Lattice parameter b of H4C8N (P-1) as a function of pressure

The aim here is to find the pressure at which H4C8N (P-1) has a lattice parameter b of 7.9930 Å, give or take 0.0200 Å. Each run uses HSE06+D3 in VASP 6.6.1. For this, the options are 0, 1, 2, 3 and 4 GPa, with nothing outside that list.

The first run, at 0 GPa, gives 8.3719 Å. The current value is too high. It is known that pressure usually shortens the lattice parameters, so 1 GPa is the sensible next setting. It gives 8.1736 Å. The last two runs, joined by a straight line, suggest about 1.9 GPa. At 2 GPa, the nearest setting on offer, the result is 8.0630 Å. By a linear estimate from the last two points, the target sits at about 2.6 GPa. The run at 3 GPa, the closest available, gives 7.9947 Å. This is close enough to 7.9930 Å, and the search ends.